Target: a density of 6.59 g/cm³ for TiAl2Mo3C2 (P3m1), give or take 0.01 g/cm³. The setting to find is the strain along [0001] under uniaxial stress. Calculations are done with PBEsol in Quantum ESPRESSO 7.5. The available settings are -1, 0, +1 and +2 %. There are no runs at any other setting.

The first run is at 0 % and gives 6.57 g/cm³. The value so far is too low. Since stretching a crystal usually lowers its density, the next setting to try is -1 %, on the side that this points to. It gives 6.60 g/cm³. That is within the tolerance, so the search stops here.